Goal: a volume per atom of 20.641 Å³ (within 0.020 Å³) for YScGaAu (P-43m), reached by changing the biaxial strain in the (001) plane. Calculations were done with PET-OMAD-S in UPET. The possible settings were -1.6, -0.8, 0, +0.8 and +1.6 %, and runs were restricted to these.

We started at 0 %, which gave 20.439 Å³. Because stretching a crystal usually gives it more volume and the last result was too low, the next setting followed directly: +1.6 %. Its run gave 20.643 Å³. It lay within the tolerance, and the search stopped there.